The task is to determine the pressure at which the volume per atom of TiAl (P4/mmm) reaches 15.046 Å³, within 0.050 Å³. This is addressed by calculations with PBEsol in the unnamed plane-wave code. Only the following settings can be evaluated: 0, 2, 4, 6 and 8 GPa.

A first calculation at 0 GPa yields 15.775 Å³. With the result too high, the next setting is chosen on the side indicated by physics: pressure lowers the volume per atom. The run at 4 GPa returns 15.290 Å³.

The linear estimate based on the last two runs is approximately 6.0 GPa. The closest setting that can be used is 6 GPa, and it yields 15.072 Å³. The result agrees with the target of 15.046 Å³ within the tolerance, so no further runs are needed.